**A target density for Co2NiRuSi8 (P2/m): search over the biaxial strain in the (100) plane**

The task is set for Co2NiRuSi8 (P2/m). At which biaxial strain in the (100) plane does its density come to 5.20 g/cm³, within 0.01 g/cm³? Calculations with SevenNet-l3i5 in SevenNet 0.13.0 are used to answer this. Calculations can be carried out at -3.6, -2.4, -1.2 and 0 %, and at no other settings.

A first run at 0 % gives 5.17 g/cm³. −2.4 % is chosen next. The reason is that the current value is too low and stretching a crystal usually lowers its density. The run at −2.4 % gives 5.23 g/cm³.

The target is placed at about −1.2 % by a straight line through the last two runs. The run at −1.2 %, the nearest setting, gives 5.20 g/cm³. With this, the tolerance is met after three runs. No further runs are made.